Which of 10 crystals of space group P-43m that contain oxygen has a density of 4.3 g/cm³, within 0.2 g/cm³? The density is calculated with PBE in GPAW, one candidate at a time. Already known for all candidates is the mean atomic mass, listed here:

| candidate | mean atomic mass (u) |
|---|---|
| Zn4S3O | 46.71 |
| Zr4H7O | 32.33 |
| K7NaO4 | 30.06 |
| Zn4Te3O | 82.54 |
| Zn4TeO3 | 54.64 |
| Hf4H7O | 61.42 |
| Zn4SO3 | 42.70 |
| K5Na3O4 | 27.37 |
| ZnCd3O4 | 58.33 |
| Ca3ZnO4 | 31.20 |

Earlier work on crystals of space group P-43m that contain oxygen links mean atomic mass to density. A higher mean atomic mass mostly comes with a higher density. The choice of candidates follows this.

First comes ZnCd3O4. The calculated density is 6.2 g/cm³. Since the result is too high, the next choice is Zn4S3O, with a lower mean atomic mass of 46.71 u. The calculation gives 4.3 g/cm³. This crystal is the one we were looking for. The search ends after two runs.